### Looking for the right mean nearest-neighbour distance among crystals that contain carbon

Here we search for a mean nearest-neighbour distance of 1.58 Å, within 0.03 Å, among 9 crystals that contain carbon. Candidates are calculated one at a time with SevenNet-l3i5 in SevenNet 0.13.0.

We already know the mean atomic mass of all candidates. They are listed below.

| candidate | mean atomic mass (u) |
|---|---|
| SnC (P3m1) | 65.36 |
| VSiSnC (P3m1) | 52.44 |
| Y2C (R-3m) | 63.27 |
| Si2SnCO8 (P3m1) | 26.24 |
| Hf2TaC2N (P-3m1) | 95.99 |
| NbVC (P3m1) | 51.95 |
| Si7Ge2Sn2C (Cm) | 49.27 |
| Ge2Sn5C3 (P3m1) | 77.48 |
| Zr3Ti3In2C2 (P-4m2) | 67.09 |

Among crystals that contain carbon, earlier results show the mean nearest-neighbour distance mostly rising with the mean atomic mass: a higher mean atomic mass usually means a larger mean nearest-neighbour distance. This guides the search.

Starting with Zr3Ti3In2C2, we get a mean nearest-neighbour distance of 2.36 Å. We need a lower result, which points to a lower mean atomic mass. Si2SnCO8, with 26.24 u, gives 1.54 Å. Since we are below the target, we move to a higher mean atomic mass and try Si7Ge2Sn2C, with a mean atomic mass of 49.27 u. This gives 2.27 Å. This is where the search stops without a match. Going by the results so far and the rule we used to pick candidates, the crystal we want should have a mean atomic mass between 26.24 u and 49.27 u. None of the untried candidates falls in that window. The closest we got was Si2SnCO8, with 1.54 Å.